The question for NaTaSO2 (P4/mmm) is at which biaxial strain in the (110) plane its mean nearest-neighbour distance reaches 2.245 Å, within 0.002 Å. We answer it with MACE-MPA-0+D3(BJ) calculations in MACE. It is worth keeping in mind that the runs are limited to a fixed set of settings, namely -2, -1, 0, +1 and +2 %.

The first run, at -2 %, gives 2.214 Å. As stretching a crystal usually moves its atoms apart, and the present value is too low, the search moves towards 0 %. With this setting we obtain 2.239 Å. The direction is right, but the target has not been reached. The next run, at +1 %, yields 2.242 Å. A linear estimate based on the last two runs places the target at roughly +2.0 %. At +2 %, the closest setting we can use, the result is 2.246 Å. With this value inside the tolerance, the search is complete after four runs.

Each run mentioned above appears in the table that follows, in the sequence in which it was carried out.

```
strain (%)  mean nearest-neighbour distance (Å)
-2                                        2.214
0                                         2.239
1                                         2.242
2                                         2.246
```